Screening crystals that contain nitrogen by density

Which of 9 crystals that contain nitrogen has a density of 6.7 g/cm³, to within 0.3 g/cm³? We calculate the density one candidate at a time with PBE in CP2K.

For guidance, the table below gives the known mean atomic mass of each candidate.

\begin{tabular}{lrr}
\hline
candidate & structure & mean atomic mass (u) \\
\hline
VMoN2 & P4/mmm & 43.73 \\
Ge3Sn3N8 & Pm & 49.01 \\
Sr6TeCN2 & P4/mmm & 69.33 \\
Nb4N3 & I4/mmm & 59.09 \\
NbWCN & Pm & 75.69 \\
Al3InN4 & P4/mmm & 31.47 \\
ZrNbSi2N4 & Cmmm & 37.04 \\
Sc2AlN3 & Immm & 26.49 \\
Ta2VCN2 & Amm2 & 75.48 \\
\hline
\end{tabular}

Earlier work on crystals that contain nitrogen shows that their densities mostly grow with their mean atomic masses, so the mean atomic mass of a candidate is a fair guide to its density.

The search begins with NbWCN. Its calculated density is 10.8 g/cm³. Since the value is too high, we move to Ge3Sn3N8, which has a lower mean atomic mass (49.01 u). The result is 5.4 g/cm³. Linear estimation from the last two results points to a mean atomic mass of about 55.43 u. Next is Nb4N3, closest at 59.09 u, giving 8.2 g/cm³. To sum up the search: to reach 6.7 g/cm³, the wanted crystal would need a mean atomic mass somewhere between 49.01 u and 59.09 u. This follows from the rule we used and from the results we already have. Among the candidates not yet tried, none has a mean atomic mass in that range, so we end the search here. The best we reached was 5.4 g/cm³, for Ge3Sn3N8.